## Finding the strain along [0001] under uniaxial stress that gives Al4Ir2Ru2Mo (P3m1) its target density of states near the Fermi level

At which strain along [0001] under uniaxial stress does the density of states near the Fermi level of Al4Ir2Ru2Mo (P3m1) hit 0.761 states/eV per atom, within 0.007 states/eV per atom? We find out by running PBEsol calculations in FLEUR. Structural relaxation was done separately and earlier, with r2SCAN. For this study, runs are limited to -1.5, 0, +1.5 and +3 %, with nothing in between.

The first run, at 0 %, gives 0.737 states/eV per atom.

This falls short of the target, but from one run the direction is unclear. A run at -1.5 % gives 0.774 states/eV per atom.

Between -1.5 % and 0 % the result crosses 0.761 states/eV per atom, but there is no setting in between, and neither end is close enough. We report -1.5 %, which gives 0.774 states/eV per atom. A linear estimate places the target near -1.0 %.